For AlInAs2 (R3m), the strain along [0001] under uniaxial stress is to be found at which the volume per atom comes to 25.411 Å³, with a tolerance of 0.020 Å³. The runs are done with PBE+D4 in CP2K 2026.2. Runs may be carried out at -3.6, -2.4, -1.2 and 0 %, and at no other settings.

The search is started at −1.2 %, where 25.560 Å³ results. It is known that stretching a crystal usually gives it more volume. With the current value too high, the search was therefore moved to −3.6 %, which gave 25.237 Å³.

Linear estimation from the last two runs points to about −2.3 %, so −2.4 % is used as the nearest setting. This yields 25.399 Å³. The target of 25.411 Å³ is reached within the tolerance. No further settings were tried.